**Finding the biaxial strain in the (001) plane that gives ZnTe (zinc blende) a chosen mean nearest-neighbour distance**

The goal here is to find the biaxial strain in the (001) plane at which ZnTe (zinc blende) has a mean nearest-neighbour distance of 2.6395 Å, within 0.0010 Å. We answer this with r2SCAN+D3(BJ), using VASP. The runs can only be made at the following settings: -1, 0, +1 and +2 %.

We start at 0 %. This gives 2.6316 Å. At this point the value is too low. It is known that stretching a crystal usually moves its atoms apart, so the search moves to +2 %. The result there is 2.6477 Å. Following a straight line through the last two points, the target should lie near +1.0 %. So the next run is at +1 %, the closest setting, and gives 2.6395 Å. This is within the tolerance, so the search ends after three runs.